**Search over biaxial strain in the (11-20) plane for a chosen volume per atom of ZrMoN2 (P-3m1)**

Using PBE in GPAW 26.7.0, I searched for the biaxial strain in the (11-20) plane at which ZrMoN2 (P-3m1) has a volume per atom of 11.57 Å³, to within 0.02 Å³. The available runs cover 0, +1, +2 and +3 % and nothing in between.

At 0 % the result is 11.11 Å³.

At this point the value was too low, and it is known that stretching a crystal usually gives it more volume. Following that, I tried +2 %, which gave 11.40 Å³.

Drawing a straight line through the last two results puts the target at about +3.2 %. At +3 %, the nearest setting I can use, the result is 11.56 Å³.

So the answer is +3 %, where the value is 11.56 Å³, close enough to 11.57 Å³. I needed three runs.